A computational search of point defects in crystals that contain nitrogen for a specified maximum gap near the Fermi level

Which of 10 point defects in crystals that contain nitrogen has a maximum gap near the Fermi level of 0.8 eV, within 0.1 eV? We calculate the maximum gap near the Fermi level one candidate at a time with PBE in Quantum ESPRESSO.

Previous calculations provide the following values of distance to the site's neighbours for the candidates:

| candidate | crystal structure | defect | mean distance to neighbours (Å) |
|---|---|---|---|
| Si3Ge3N8 | Pm | O-doped, cell of 28 atoms | 1.882 |
| Al3GaIn2N6 | Cm | Sn-doped, cell of 36 atoms | 2.100 |
| Sc2AlIn2N5 | Imm2 | 10% O | 2.379 |
| Y2CBrN3 | Cmmm | 16.7% O | 1.216 |
| Al2PN | Cm | O-doped, −2.25% biaxial strain in the (10-10) plane, cell of 32 atoms | 2.034 |
| B3PN2 | Cm | Al-doped, cell of 36 atoms | 1.768 |
| Y2Si3N4O3 | P-42_1m | Al-doped, cell of 48 atoms | 1.868 |
| Sc3AlN4 | R-3m | 8.33% Cd | 2.353 |
| Si2N2O | Cmc2_1 | C-doped, cell of 30 atoms | 1.820 |
| ScAlN2 | R-3m | C-doped, cell of 28 atoms | 2.173 |

Earlier results for point defects in crystals that contain nitrogen show that a larger distance to the site's neighbours mostly goes with a smaller maximum gap near the Fermi level, which guides the choice of candidates.

We start with Y2CBrN3 with 16.7% O, which gives 1.7 eV. To lower the result, the search moves to a larger distance to the site's neighbours with Al-doped B3PN2 (1.768 Å), which gives 0.8 eV. This is the crystal sought, and the search ends after two runs.